The aim is to determine the biaxial strain in the (0001) plane at which the minimum direct gap of WMoSe4 (P-6m2) reaches 1.220 eV to within 0.007 eV. The question is addressed through calculations with PBE+D3(BJ) in GPAW. Runs were possible at 0, +0.5, +1 and +1.5 % only, and the discussion below is confined to these settings.

The first calculation, at 0 %, gives 1.320 eV. The value obtained at the extreme setting used first is too high. This leaves only the settings on one side to be examined, beginning with +0.5 %, for which the calculation gives 1.270 eV. A straight line through the last two results reaches the target at about +1.00 %. The nearest available setting is +1 %, which gives 1.222 eV. The result agrees with the target of 1.220 eV to within the tolerance, so no further runs are required.

The runs described above are collected in the table below, in the order in which they were carried out.

```
strain (%)  minimum direct gap (eV)
0                             1.320
0.5                           1.270
1                             1.222
```